Our aim was to find a candidate among 9 crystals of space group R-3m with a Debye temperature within 8.0 K of 315.9 K. The calculations were done one crystal at a time in CP2K with PBE.

The known mean atomic mass values of the candidates are these:

```
candidate  mean atomic mass (u)
NiPdSi4                      46
Ta2CS                       101
ZnGeN2                       42
NaYF4                        31
Pb7Se3S4                    130
LiGaS2                       35
KLuF4                        48
NaYS2                        44
ScCuTe2                      91
```

Among crystals of space group R-3m, earlier results show that a lower Debye temperature is mostly found where the mean atomic mass is higher. This guided our choice.

The first candidate is ZnGeN2, and its Debye temperature comes out as 512.1 K. The result is too high. Ta2CS, with a mean atomic mass of 101 u, is a candidate with a higher mean atomic mass, and it gives 390.0 K. The value is above the target, so we picked Pb7Se3S4, which has a higher mean atomic mass (130 u). Its result is 215.5 K. We made three runs in total and did not find the crystal we were after. From what we have seen so far, and following the rule that guided the search, its mean atomic mass should be somewhere between 101 u and 130 u. Unfortunately, no candidate we have not tried yet lies between those two values. The best we managed was 390.0 K, for Ta2CS.